Screening crystals of space group P3m1 that contain phosphorus by mean nearest-neighbour distance

Using PBE in VASP, I calculated the mean nearest-neighbour distance for one candidate at a time, to find which of 12 crystals of space group P3m1 that contain phosphorus reaches 2.5662 Å within 0.0200 Å.

Each candidate's mean atomic mass, known in advance, is given below:

\begin{tabular}{lr}
\hline
candidate & mean atomic mass (u) \\
\hline
B8Sb3As2P3 & 43 \\
Ga8Sb3As3P2 & 76 \\
GaB2P3 & 31 \\
Mg2PI & 52 \\
B3AsPN & 25 \\
Ga3AsPN & 55 \\
B2SbP & 44 \\
Al2Ga3In3P8 & 53 \\
Al2GaInAs2P2 & 56 \\
Al3AsPN & 33 \\
Al3Ga3SbP5 & 47 \\
CrWP2 & 74 \\
\hline
\end{tabular}

Among crystals of space group P3m1 that contain phosphorus, a higher mean atomic mass has mostly gone together with a larger mean nearest-neighbour distance in earlier results, and this guided the search. The first candidate was Mg2PI, for which the mean nearest-neighbour distance came out as 2.6632 Å. This value is too high. A lower mean atomic mass was called for, so I chose B2SbP, at 44 u, which gave 2.0482 Å. This value is too low. A higher mean atomic mass was called for, so I chose Al3Ga3SbP5, at 47 u, which gave 2.4103 Å. I regret that the search ended without finding a crystal that meets the requirement. By the rule that guided it and by the results obtained, the mean atomic mass of the wanted crystal should fall between 47 u and 52 u. No untried candidate lies in that interval. Of all the crystals computed, Mg2PI came closest, with 2.6632 Å.